We calculate the mean nearest-neighbour distance of Al3Ga3As2N4 (Amm2) with PET-OMAD-S in UPET 0.3.1 at several values of the pressure until it equals 2.0177 Å within 0.0030 Å. The available settings are 0, 5, 10 and 20 GPa, and no others.

The first run, at 20 GPa, gives 1.9538 Å.

So far the value is too low, and pressure usually brings the atoms closer together. This points to 10 GPa, giving 1.9790 Å.

A straight line through the last two runs reaches the target near −5.4 GPa. The nearest available setting, 0 GPa, gives 2.0170 Å.

The target of 2.0177 Å is met within the tolerance, and the search stops here.